Finding a crystal with a target bulk modulus among crystals of space group R3m

Here the search runs over crystals, not settings: 12 crystals of space group R3m, each calculated in turn with MACE-MPA-0 in MACE, until one has a bulk modulus of 38.42 GPa within 5.00 GPa.

From earlier calculations we already know the mean nearest-neighbour distance for each candidate:

```
candidate,mean nearest-neighbour distance (Å)
VSi4C5,1.90
Co2Cu4Pt,2.55
Al3InSbAs3,2.54
Li4ZnRh2Pb,2.60
Cr3PO7,1.75
Sn4SeS7,2.61
GdTlTeSe,3.11
Li2AlAuAs2,2.53
Ga8As4P3N,2.29
ZrTaSiN,2.32
In5P3N2,2.34
Mn3Ni2Pd2,2.57
```

Earlier results for crystals of space group R3m show that those with a larger mean nearest-neighbour distance mostly have a lower bulk modulus. We use this to guide the choice.

We start with Li4ZnRh2Pb. Its bulk modulus comes out as 66.04 GPa. The result is above the target, so we move to a larger mean nearest-neighbour distance. The crystal Sn4SeS7, at 2.61 Å, gives 38.55 GPa. This is the crystal we were looking for.